# Finding the biaxial strain in its plane that gives Mo2Te3S (single layer) a chosen minimum optical phonon frequency

The target is a minimum optical phonon frequency of 85 cm⁻¹ for Mo2Te3S (single layer). A deviation of up to 1 cm⁻¹ is acceptable. We change the biaxial strain in its plane and calculate with LDA in the unnamed plane-wave code. Keep in mind that only a few settings are available. They are 0, +1.2, +2.4 and +4.8 %.

The first run is at +4.8 %. It gives 80 cm⁻¹.

A result that is too low at the outermost setting leaves only one direction open. The subsequent run therefore used +2.4 %, for which the value was 84 cm⁻¹. That is what we wanted. The target of 85 cm⁻¹ is reached within the tolerance, and the search ends after two runs.